### The strain normal to the plane of AlInAsP (R3m) as a function of the biaxial strain in the (0001) plane

For AlInAsP (R3m), the aim is a strain normal to the plane of -1.43 %, within 0.20 %, and the quantity to be varied is the biaxial strain in the (0001) plane. The calculations were carried out at the GFN1-xTB level in tblite 0.8.0. Calculations are, however, available only at -2, -1, +1 and +2 %, so the answer must be drawn from these settings alone.

Starting at +1 %, one obtains -0.76 %. It is known that a crystal that is stretched in a plane usually gets thinner across it. As the result obtained so far is too high, the search moves accordingly to +2 %, where the value is -1.49 %. This agrees with the target of -1.43 % to within the tolerance, and the search ends after two runs. An interpolation between the calculated points puts the exact value of -1.43 % at roughly +1.92 %.